The search covers 16 films that contain strontium and stops at one whose surface energy is 0.341 J/m², within 0.040 J/m². Calculations use PBEsol in Quantum ESPRESSO, one candidate per run. The table below collects the mean nearest-neighbour distance of all candidates, as obtained in earlier calculations.

```
candidate	crystal structure	film	mean nearest-neighbour distance (Å)
SrSi2(110)	I4_1/amd	6.2 Å	2.59
Sr2CN2Cl2(100)	C2/m	9.5 Å	2.03
SrCl2(111)	fluorite	16.0 Å	2.98
Sr2CuO3(010)	Immm	3.9 Å	2.06
Ba2Sr2P2O(100)	I4/mmm	7.2 Å	2.76
SrScSi2Sn2(010)	Amm2	8.5 Å	2.83
SrCa3O4(11-20)	R-3m	3.4 Å	2.16
CsSrCl3(110)	Cmcm	16.5 Å	2.93
SrHfB2C2(11-20)	P-3m1	5.9 Å	1.95
BaSrTiO4(100)	I4mm	9.8 Å	2.13
SrFe2O3(100)	Cmmm	3.8 Å	1.99
BaSrI2F2(11-20)	R-3m	4.3 Å	2.80
K5Sr2As3(100)	I4/mmm	10.8 Å	3.22
SrFePdGe2(100)	I-4m2	6.4 Å	2.55
SrCd2As2(0001)	P-3m1	7.3 Å	2.74
SrCaPBr(110)	P4/mmm	6.1 Å	2.92
```

Earlier results for films that contain strontium show that those with a larger mean nearest-neighbour distance mostly have a lower surface energy. The search uses this to choose the next candidate.

For SrCa3O4(11-20), the first candidate, the result is 1.138 J/m². Too high. The next candidate, CsSrCl3(110), has a larger mean nearest-neighbour distance of 2.93 Å and gives 0.271 J/m². The last two results define a straight line that meets the target at a mean nearest-neighbour distance of about 2.87 Å. The nearest remaining candidate, SrScSi2Sn2(010) at 2.83 Å, yields 0.641 J/m². Linear estimate from the last two results: a mean nearest-neighbour distance of about 2.91 Å. Nearest candidate left: SrCaPBr(110), with 2.92 Å, giving 0.333 J/m². The result is close enough to the target, and the search stops at this crystal.